Search over 8 films with (11-20) faces for an electron affinity of 3.40 eV, within 0.05 eV. Method: vdW-DF-C09. Program: SIESTA. One candidate per run. Relaxation of the structures was done earlier, with PBEsol.

From earlier calculations, the candidates have the following values of band gap.

| candidate | crystal structure | film | band gap (eV) |
|---|---|---|---|
| NaSnN(11-20) | P6_3mc | 8.3 Å | 0.648 |
| ZnSiBiAs(11-20) | R3m | 8.3 Å | 0.265 |
| CdPbSeS(11-20) | R3m | 4.1 Å | 1.878 |
| MgPbSeC(11-20) | R3m | 3.9 Å | 0.626 |
| MgZn4Se4S(11-20) | R3m | 4.0 Å | 2.872 |
| AlGa3AsP3(11-20) | R3m | 9.7 Å | 0.852 |
| Ga3SbP2(11-20) | P3m1 | 8.0 Å | 0.875 |
| GaInSbN(11-20) | P3m1 | 7.8 Å | 0.204 |

For films with (11-20) faces, earlier results indicate that the electron affinity is mostly smaller where the band gap is larger. The search uses this to decide which candidate to try.

First candidate: ZnSiBiAs(11-20), with 4.36 eV. Above the target. A larger band gap is needed, so CdPbSeS(11-20) comes next, with 1.878 eV. Its result is 3.29 eV. Below the target. A smaller band gap is needed, so Ga3SbP2(11-20) comes next, with 0.875 eV. Its result is 3.99 eV. No match found. Going by the results so far and the search rule, the wanted crystal should have a band gap from 0.875 eV to 1.878 eV. No untried candidate has a band gap in this range. The closest result was 3.29 eV, for CdPbSeS(11-20).